We look for an ionisation energy of 4.718 eV, within 0.100 eV, among 14 films that contain phosphorus. Each candidate is calculated in turn with r2SCAN in the unnamed code.

The table below collects the band gap for every candidate, as found in earlier calculations.

| candidate | crystal structure | film | band gap (eV) |
|---|---|---|---|
| La5As4P(100) | Immm | 8.6 Å | 0.4 |
| InBPN(11-20) | P3m1 | 10.1 Å | 0.6 |
| MgSiP2(110) | I-42d | 16.2 Å | 1.4 |
| Ba3P4(010) | Fdd2 | 18.3 Å | 0.6 |
| AlGa2AsP2(11-20) | P3m1 | 3.9 Å | 2.2 |
| ZnP2(100) | Pna2_1 | 13.8 Å | 1.7 |
| AlGa2In3P6(100) | C2 | 6.0 Å | 1.0 |
| In5P3N2(11-20) | R3m | 5.8 Å | 0.7 |
| In5Sb2AsP2(11-20) | R3m | 8.7 Å | 1.2 |
| LaZnPO(101) | P4/nmm | 10.9 Å | 1.3 |
| Cd2PCl(11-20) | R3m | 10.8 Å | 1.2 |
| AlGa2In2P5(010) | Cm | 7.9 Å | 1.6 |
| MgZn2P2(11-20) | P-3m1 | 9.8 Å | 1.0 |
| Sr2Au2AsP(11-20) | P-6m2 | 8.8 Å | 0.7 |

To choose among the candidates, we use what earlier results show for films that contain phosphorus: a larger band gap mostly comes with a higher ionisation energy.

1. First calculated: AlGa2In2P5(010), giving 5.619 eV.
2. Since the value lies above the target, we take In5Sb2AsP2(11-20), whose band gap is smaller at 1.2 eV. Its result is 5.071 eV.
3. Above the target. Next is AlGa2In3P6(100), with a band gap of 1.0 eV, which is smaller. The calculation gives 5.668 eV.
4. Against expectation, the result for AlGa2In3P6(100) is further off. So more than the band gap matters, and we keep searching. Since the value lies above the target, we take InBPN(11-20), whose band gap is smaller at 0.6 eV. Its result is 4.714 eV.

The result is within the tolerance. This is the crystal we were searching for.